## The biaxial strain in the (001) plane that gives ZrBrN (Pmmn) a chosen mean nearest-neighbour distance

The target is a mean nearest-neighbour distance of 2.3259 Å for ZrBrN (Pmmn), within 0.0020 Å. The setting to vary is biaxial strain in the (001) plane. Each run uses PBE+D3(BJ) in VASP 6.6.1. The settings at which a calculation may be performed are restricted to -1.6, -0.8, 0, +0.8 and +1.6 %.

At 0 %, the first run yields 2.3451 Å. So far the result was too high. It is known that stretching a crystal usually moves its atoms apart. That pointed to -1.6 % as the next setting. The run gave 2.3269 Å. The value is close enough to the target. No further runs are needed.